We searched for the biaxial strain in the (100) plane at which ScAl3N4 (Cm) had a density of 3.23 g/cm³, allowing a deviation of 0.01 g/cm³. All runs used PBE in VASP. We could only run calculations at -1, 0, +1 and +2 %, so we limited the search to these settings.

As a starting point we chose 0 %. The result was 3.27 g/cm³.

We were too high at this stage. Since stretching a crystal usually lowers its density, we moved to +1 %, on the side that should correct this. That run gave 3.23 g/cm³.

The value lay within the tolerance, and the search was complete after two runs.